## Finding the biaxial strain in the (001) plane that gives Li3AgH8N4 (I-4) the wanted mean nearest-neighbour distance

Question: which biaxial strain in the (001) plane brings the mean nearest-neighbour distance of Li3AgH8N4 (I-4) to 1.3115 Å, within 0.0006 Å? We use PBEsol calculations in VASP to find out. You can run the calculation at -3, -1.5, 0, +1.5 and +3 %, but at no other setting.

The first run is at 0 %. It gives 1.3089 Å. So far the result is too low. We use a known fact here: stretching a crystal usually moves its atoms apart. This points to +3 %, which gives 1.3146 Å. A straight line through the last two points crosses the target near +1.4 %. The closest setting we can run is +1.5 %. It gives 1.3118 Å. This is close enough to 1.3115 Å. We stop after three runs.